Finding the strain along [11-20] under uniaxial stress that gives Ta2WB6 (R-3m) a chosen uniaxial stress

The question here is at which strain along [11-20] under uniaxial stress the uniaxial stress of Ta2WB6 (R-3m) reaches -4.52 GPa, within 1.00 GPa. I answered it with PBEsol calculations in VASP. We were limited to runs at -2, -1, +1 and +2 %.

At +1 %, the first run gives 4.62 GPa.

So far the result is too high. Since more stretching needs more tensile stress, the next setting should be -2 %. The run with -2 % gives -10.54 GPa.

A straight line through the last two runs reaches the target at about -0.8 %. The nearest available setting is -1 %. It gives -5.10 GPa.

This is within the tolerance. The search is complete.